The aim is to find, among 10 films that contain indium, one with a surface energy of 0.287 J/m² (tolerance 0.020 J/m²). Each candidate is calculated in turn with SevenNet-0 in SevenNet.

Each candidate's mean nearest-neighbour distance, from earlier calculations:

\begin{tabular}{lrrr}
\hline
candidate & crystal structure & film & mean nearest-neighbour distance (Å) \\
\hline
InBi(110) & zinc blende & 7.3 Å & 2.901 \\
In2Ge2O7(110) & C2/m & 10.6 Å & 1.846 \\
In2SbAs(11-20) & R3m & 8.9 Å & 2.714 \\
In2O3(001) & C2/m & 19.8 Å & 2.141 \\
AlInSbAs(11-20) & R3m & 6.5 Å & 2.577 \\
Sc2AlIn2N5(010) & Imm2 & 4.6 Å & 2.142 \\
AlIn4Sb2P3(010) & Cm & 4.3 Å & 2.531 \\
In2NiAgPd(11-20) & P3m1 & 8.7 Å & 2.655 \\
GaInTeS2(010) & Imm2 & 15.0 Å & 2.425 \\
InAs(110) & zinc blende & 6.6 Å & 2.660 \\
\hline
\end{tabular}

The choice is guided by earlier results for films that contain indium: where the mean nearest-neighbour distance is larger, the surface energy is mostly lower.

We start with In2Ge2O7(110), which gives 0.727 J/m². Above the target, hence AlInSbAs(11-20) next, whose mean nearest-neighbour distance of 2.577 Å is larger. Result: 0.338 J/m². A straight line through the last two results puts the target at a mean nearest-neighbour distance of about 2.673 Å. Closest among those left is InAs(110) (2.660 Å), which gives 0.404 J/m². InAs(110) took the value further from the target despite its mean nearest-neighbour distance, so the rule of thumb has limits here. We continue. Since the value is too high, we pick InBi(110) with its larger mean nearest-neighbour distance (2.901 Å) and obtain 0.274 J/m². That matches 0.287 J/m² within tolerance, and this crystal is the one looked for, found after four runs.